**Which strain along [110] under uniaxial stress gives Hf4ZnSi (I422) the transverse strain we want**

This search looks for the strain along [110] under uniaxial stress that gives Hf4ZnSi (I422) a transverse strain of 0.29 %, within 0.06 %. All runs use PBE in VASP 6.6.1. The available settings are -2, -1, +1 and +2 %, and no others can be run.

The first result, at +1 %, is -0.29 %. Given that a crystal that is stretched in one direction usually shrinks across it, and with the last value too low, the search moves on to -2 %. That run gives 0.64 %. A straight line through the last two runs reaches the target at about -0.9 %. The nearest available setting is -1 %, which gives 0.31 %. That meets the target: at -1 % we get 0.31 %, close enough to 0.29 %. It took three runs in total.